Worked example: choosing from crystals of space group P-4m2 that contain selenium by band gap

Here we search 11 crystals of space group P-4m2 that contain selenium for a band gap of 2.96 eV, allowing 0.10 eV either way. Every calculation is a GLLB-SC run in GPAW, made for one candidate before moving on. Before these calculations were made, each structure was relaxed using PBEsol. The mean atomic mass of each candidate is already known and is given in the table below.

| candidate | mean atomic mass (u) |
|---|---|
| Zn2TeSe | 84 |
| ZnCd2HgSe4 | 101 |
| ZnCdSe2 | 84 |
| Mg2TeSe | 64 |
| ZrHfSe4 | 98 |
| MgZnSe2 | 62 |
| Be2TeSe | 56 |
| MgHgSe2 | 96 |
| Cd2SeS | 84 |
| MgCdSe2 | 74 |
| Cd2TeSe | 108 |

Previous results for crystals of space group P-4m2 that contain selenium suggest that a higher mean atomic mass generally accompanies a smaller band gap. The choice of candidate is guided by this. Starting with MgZnSe2, the calculation gives 3.34 eV. To bring the value down, we move to MgCdSe2, whose mean atomic mass of 74 u is higher. Its result is 2.97 eV. This is the crystal that meets the target of 2.96 eV, and we stop after two runs.